Objective: find the biaxial strain in the (001) plane at which the mean nearest-neighbour distance of Al7Cu (C2/m) reaches 2.7686 Å within 0.0010 Å. Each run is a PET-OMat-S calculation in UPET. Runs are available only at the following settings: -3.6, -2.4, -1.2 and 0 %.

Starting at -2.4 %, the result is 2.7413 Å. Because stretching a crystal usually moves its atoms apart, and the value obtained so far is too low, the search moves to 0 %. This run gives 2.7716 Å. With the target between the values at -2.4 % and 0 %, the setting -1.2 % is tried. It gives 2.7680 Å. The result agrees with the target of 2.7686 Å within the tolerance. The search is complete after three runs.